Among 11 crystals that contain iodine, which one comes to a c-axis thermal expansion coefficient at 300 K of 44 ×10⁻⁶/K, within 1 ×10⁻⁶/K? To find out, PBEsol calculations are run in VASP, one crystal at a time. Here are the Debye temperatures of all candidates, taken from earlier calculations.

| candidate | structure | elastic Debye temperature (K) |
|---|---|---|
| Sr2IN | R-3m | 262.9 |
| Ca2PI | R-3m | 279.4 |
| BaHI | P4/nmm | 196.7 |
| Mg2PI | R-3m | 311.4 |
| LiI | wurtzite | 120.7 |
| CuI | wurtzite | 186.9 |
| Sr2PI | R-3m | 222.7 |
| RbIO3 | R3m | 244.9 |
| BaICl | P4/nmm | 169.3 |
| LiIO3 | P6_3 | 341.7 |
| Ca2AsI | R-3m | 246.9 |

In previous results for crystals that contain iodine, the c-axis thermal expansion coefficient at 300 K is mostly larger when the Debye temperature is higher. That trend guides which candidate to try.

1. Candidate 1 is RbIO3. The calculation gives 31 ×10⁻⁶/K.
2. The value falls short, so the next choice is Mg2PI, with a higher Debye temperature of 311.4 K. It comes out at 30 ×10⁻⁶/K.
3. For Mg2PI the value went the wrong way. This shows that Debye temperature is only a rough guide, and the search continues. Since the value lies below the target, we take LiIO3, whose Debye temperature is higher at 341.7 K. Its result is 44 ×10⁻⁶/K.

This crystal is the one that was looked for, so the search stops here.